## The effective hole mass of W3MoS8 (Imm2) as a function of biaxial strain in the (010) plane

The aim is to find the biaxial strain in the (010) plane that brings the effective hole mass of W3MoS8 (Imm2) to 0.844 mₑ, within 0.008 mₑ. Each run is an r2SCAN+rVV10 calculation in VASP. For reference, the available settings are -3, -2, -1 and 0 %, and no others.

We begin at 0 %, which gives 0.693 mₑ. Since the first run already used the outermost setting and fell short, only one side of the range is left to try. With -1 %, the value comes out at 0.736 mₑ.

From the last two runs, a linear estimate gives roughly -3.5 %. The next run is at -3 %, the nearest available setting, with a result of 0.847 mₑ. This falls within the tolerance, so the search is complete.